Matching a target density within crystals that contain tungsten

I search 9 crystals that contain tungsten for a density of 6.9 g/cm³, within 0.1 g/cm³, calculating each candidate in turn with PET-OMat-S+D3(BJ) in UPET. Below, each candidate is listed with its mean atomic mass, which I already have.

| candidate | structure | mean atomic mass (u) |
|---|---|---|
| WMoTe2Se2 | Pm | 115.49 |
| WMoTe2Se2 | P-6m2 | 115.49 |
| WMoTe2Se2 | P3m1 | 115.49 |
| WSeS | R3m | 98.29 |
| WMoS4 | R3m | 68.01 |
| WSeS | C2/m | 98.29 |
| V2WMoO10 | P-4 | 38.69 |
| W2Mo2Se3S5 | Pm | 79.73 |
| ZrAg2WS4 | P3m1 | 77.38 |

Earlier results for crystals that contain tungsten show that those with a higher mean atomic mass mostly have a higher density. I use this to choose the next candidate.

The first candidate is WMoS4, with a density of 6.4 g/cm³.

That is too low, so I take a crystal with a higher mean atomic mass next: ZrAg2WS4, whose mean atomic mass is 77.38 u. It gives 6.9 g/cm³.

That matches the target of 6.9 g/cm³ within the tolerance, and I stop after two runs.